## Finding the biaxial strain in its plane that gives GeSnBi4Se8 (single layer) a wanted mean nearest-neighbour distance

The task: find the biaxial strain in its plane at which GeSnBi4Se8 (single layer) has a mean nearest-neighbour distance of 2.8144 Å, to within 0.0010 Å. Each run is an r2SCAN calculation in VASP. The choice is limited to -1.2, 0, +1.2 and +2.4 %, the only settings at which runs can be made.

Start with 0 %: the result is 2.8252 Å. Because stretching a crystal usually moves its atoms apart, a value that is too high points to −1.2 %. That run gives 2.8150 Å. The result is within the tolerance, so no more runs are needed. The search took two runs.